**Dependence of the mean nearest-neighbour distance of MoP (WC type) on pressure**

At which pressure does the mean nearest-neighbour distance of MoP (WC type) equal 2.4357 Å, within 0.0020 Å? The question is answered by PET-MAD-S 1.6 calculations in UPET. Runs are restricted to the settings 0, 2.5, 5 and 10 GPa.

The search begins at 0 GPa, where the result is 2.4553 Å.

At this stage the result was too high. It is known that pressure usually brings the atoms closer together. Accordingly, the search moved to 5 GPa, where the calculated value was 2.4361 Å. As this is within the tolerance of the target value, no further runs were made. The search required two runs.